Out of 12 point defects in crystals that contain aluminium, I looked for one with a substitution energy of 3.748 eV, within 0.200 eV. Each candidate was calculated in turn using PBEsol in VASP.

The following table shows the distance to the site's neighbours of each candidate, which was obtained in earlier calculations.

```
candidate	crystal structure	defect	mean distance to neighbours (Å)
AlGa2Sb2As	Imm2	Sn-doped, cell of 30 atoms	2.778
Al2CdSO3	R-3m	Ag-doped, cell of 28 atoms	2.218
AlInO3	R32	Pb-doped, cell of 40 atoms	2.326
AlInCu2O4	R-3m	Hg-doped, cell of 32 atoms	2.264
AlFeBi2O6	R3	Zn-doped, cell of 40 atoms	2.106
TaAl3	Cmmm	Nb-doped, cell of 36 atoms	2.841
Al2O3	R-3c	Er-doped, cell of 40 atoms	2.173
Ti4Al2CN	P-3m1	Si-doped, cell of 32 atoms	2.888
MgZnAl4O8	F-43m	Pb-doped, cell of 28 atoms	2.254
Ga3AlN4	Pm	Mn-doped, cell of 32 atoms	1.961
Al3Ga3PN5	P3m1	Zn-doped, cell of 36 atoms	2.068
Al2SbP	R3m	Si-doped, cell of 28 atoms	2.409
```

In earlier results for point defects in crystals that contain aluminium, the distance to the site's neighbours and the substitution energy mostly move in opposite directions, with a larger distance to the site's neighbours going with a lower substitution energy, and this guided the choice.

I began with Si-doped Al2SbP, which gives 0.621 eV.

Since the result is too low, I moved to Mn-doped Ga3AlN4, whose distance to the site's neighbours is smaller at 1.961 Å, and this gives 3.732 eV.

Since this is within the tolerance, the search ended here with the crystal that was being looked for, having needed two runs.